## A target density among crystals that contain zirconium

The search covers 13 crystals that contain zirconium. Target: a density of 5.377 g/cm³, within 0.300 g/cm³. Each candidate is calculated in turn, with r2SCAN in the unnamed plane-wave code.

For every candidate, the mean atomic mass is already known:

```
candidate        structure  mean atomic mass (u)
Zr4Al2CN             P-3m1                 55.61
ZrHf3Si2C2              Pm                 88.36
ZrNbPb2O6           P4/mmm                 69.45
Zr3C                  R-3c                 71.42
Sr4Zr2HfTiO12         P4/m                 47.56
Zr2Ti2CuAg            P4mm                 74.93
ZrW2           cubic Laves                152.97
NaLaZr2O6             Amm2                 44.03
Ba3ZrTi2O9          P4/mmm                 49.53
ZrB2                P6/mmm                 37.61
ZrTa2N3             I4/mmm                 82.52
Zr3NbN4             P4/mmm                 52.83
ZrTi3O8              I-42m                 30.23
```

Among crystals that contain zirconium, a higher mean atomic mass mostly goes with a higher density. Earlier results show this. The choice of candidate follows it.

The search starts with Sr4Zr2HfTiO12. The result is 5.915 g/cm³.

The result is too high. Next is NaLaZr2O6, with a lower mean atomic mass (44.03 u). It gives 5.200 g/cm³.

This crystal fits the requirement. No further candidates are needed.